We searched for the share of Cs replaced by Rb that brings the band gap of Cs2AgBiF6 (Fm-3m) to 2.85 eV within 0.01 eV, using r2SCAN in VASP. We can run at 0, 25, 50, 75 and 100 % and at no other setting.

The first run, at 75 %, gives 2.93 eV. Since the value is too high and one run leaves the direction open, we test 25 % and get 3.05 eV. The step went astray. At 100 %, on the other side, the result is 2.85 eV. The result is within tolerance, which ends the search after three runs.